The search covers 16 crystals that contain erbium and looks for a volume per atom of 15.86 Å³, allowing 0.50 Å³. Candidates are calculated singly with PBE, using VASP 6.6.1. The following table lists the known mean atomic mass of each candidate.

| candidate | mean atomic mass (u) |
|---|---|
| Er6GaNi2 (Immm) | 132.3 |
| Er2CoGe2 (C2/m) | 107.7 |
| Er3Cr7BC (P6_3/mmc) | 74.0 |
| Er2FeB2 (P4_2/mnm) | 82.4 |
| ErMnCu4Sn (Pnma) | 85.0 |
| Er2HfMn20C6 (Fm-3m) | 58.1 |
| NdErFe12P7 (P-6) | 57.1 |
| ErTm2Mg4Ni4 (Immm) | 76.1 |
| Er11Fe4P6 (C2/m) | 107.1 |
| KErCoS3 (Cmcm) | 60.2 |
| Er5In4Ni2 (Pbam) | 128.5 |
| ErAuSn (half-Heusler) | 161.0 |
| Er2Co12P7 (P-6) | 59.9 |
| ErFe4Si2 (Pnnm) | 63.8 |
| Er4Zr5Co2As4 (P4/mbm) | 102.8 |
| ErCr6In6 (Cmmm) | 89.9 |

Among crystals that contain erbium, earlier results show that those with a higher mean atomic mass mostly have a larger volume per atom. This guides the choice of the next candidate. The search starts with Er11Fe4P6, and the calculation gives 20.20 Å³. This is too high, so the next candidate should have a lower mean atomic mass. The choice is Er2FeB2, whose mean atomic mass is 82.4 u, and it gives 15.80 Å³. The result matches the target of 15.86 Å³ within the tolerance, so the search stops with this crystal.